## Locating the biaxial strain in the (001) plane at which Ca4Sb2O (I4/mmm) reached the desired density

The question was at which biaxial strain in the (001) plane the density of Ca4Sb2O (I4/mmm) would reach 3.915 g/cm³, within 0.005 g/cm³. Calculations with CHGNet 0.3.0 in the chgnet package were used to answer it. Only the settings -0.8, 0, +0.8 and +1.6 % were open to calculation.

The value obtained in the first run, at 0 %, was 3.884 g/cm³. The current result was too low. As stretching a crystal usually lowers its density, the setting was moved to −0.8 %, where the value came out at 3.912 g/cm³. This lay within the tolerance of the target, and the search ended there after two runs.